## Finding the strain along [1-100] under uniaxial stress that gives WMoSe2S2 (P-6m2) a target band gap

At which strain along [1-100] under uniaxial stress does the band gap of WMoSe2S2 (P-6m2) reach 0.841 eV, within 0.004 eV? You answer this with PBE+D3(BJ) calculations in the unnamed code. Only the settings -2, -1, 0, +1 and +2 % are available for runs.

A first calculation at 0 % gives 0.828 eV. The value is below the target. A single run gives no direction, so you try -2 % next and get 0.842 eV. With this result the search is complete. The interpolated setting for exactly 0.841 eV is about -1.86 %.